Controlling the transverse speed of sound of TiNiGe (half-Heusler) through the share of Ti replaced by Zr

Which share of Ti replaced by Zr brings the transverse speed of sound of TiNiGe (half-Heusler) to 3.69 km/s, within 0.01 km/s, was established by successive PBE0 calculations with the unnamed plane-wave code. Only the settings 0, 25, 50, 75 and 100 % can be examined, as the runs are restricted to these values.

Starting at 75 %, the calculation gives 3.57 km/s. This is too low, and a single run does not show in which direction to move, so a second calculation is made at 25 %. It gives 3.69 km/s. This is close enough to the target of 3.69 km/s, and the search ended after two runs.